Goal: one of 10 films that contain cadmium with an ionisation energy of 5.933 eV, within 0.040 eV. Candidates are calculated singly with PBE in Quantum ESPRESSO.

I list below the known band gap of the candidates, as obtained in earlier calculations.

```
candidate	crystal structure	film	band gap (eV)
CdHg4Se5(100)	I-4m2	4.4 Å	1.18
Cd3HgSe2S2(010)	Cm	6.5 Å	1.54
Cd4Se3S(010)	Cm	4.3 Å	2.15
Zn4CdSeS4(11-20)	R3m	7.9 Å	2.02
Mg4CdS5(11-20)	R3m	6.1 Å	2.64
CdF2(110)	fluorite	9.7 Å	2.68
CdPbTe2(11-20)	R-3m	4.5 Å	1.06
Cd2TeSe(11-20)	P3m1	9.1 Å	1.47
ZnCd2Hg2Te5(11-20)	R3m	4.6 Å	1.63
CdSn2Te2Se(010)	P2_1/m	6.6 Å	0.48
```

For films that contain cadmium, earlier results link a larger band gap to a higher ionisation energy in most cases. I pick candidates with this in mind.

I start with Cd3HgSe2S2(010), which gives 5.798 eV.

That is too low, so I take a crystal with a larger band gap next: ZnCd2Hg2Te5(11-20), whose band gap is 1.63 eV. It gives 5.269 eV.

The rule of thumb fails for ZnCd2Hg2Te5(11-20): its result is further from the target. So the band gap does not settle it, and I keep searching. Being too low, the result points towards a larger band gap. The choice falls on Cd4Se3S(010) (2.15 eV), which gives 5.952 eV.

With this crystal the search is complete after three runs.